Crystals that contain aluminium screened for a target formation energy

Which of 13 crystals that contain aluminium has a formation energy of -1.91 eV/atom, within 0.07 eV/atom? The formation energy is calculated with PBEsol in Quantum ESPRESSO, one candidate at a time. Values of volume per atom for the candidates are known from earlier calculations and are given in the following table.

| candidate | volume per atom (Å³) |
|---|---|
| AlIn3N4 (C2/m) | 11.53 |
| AlInO3 (I4/mcm) | 9.90 |
| Sc2AlInN4 (Cm) | 10.82 |
| Al3GaSb2As2 (P-4m2) | 25.72 |
| Sc5AlN6 (P4/mmm) | 10.75 |
| AlCoAg2 (P3m1) | 14.59 |
| AlGaIn2N4 (P-42m) | 13.06 |
| Nb3Al2Mo3 (R32) | 15.87 |
| AlGa2SbP2 (I-4m2) | 22.70 |
| Al5Rh4Ir (P4/m) | 13.18 |
| AlGaSbP (P222_1) | 24.26 |
| Y2AlGaN4 (Cm) | 14.35 |
| Al3RhRu2 (P-3m1) | 13.13 |

Among crystals that contain aluminium, earlier results indicate that a larger volume per atom mostly goes with a higher formation energy. The choice of candidates was guided by this.

AlGaIn2N4 is calculated first: -0.49 eV/atom.

Too high. Next is AlInO3, whose volume per atom is smaller (9.90 Å³). Result: -2.20 eV/atom.

The target corresponds, by a straight line through the two latest results, to a volume per atom of about 10.44 Å³. Sc5AlN6 is closest at 10.75 Å³. It gives -1.92 eV/atom.

This crystal is the one sought, and the search ends here.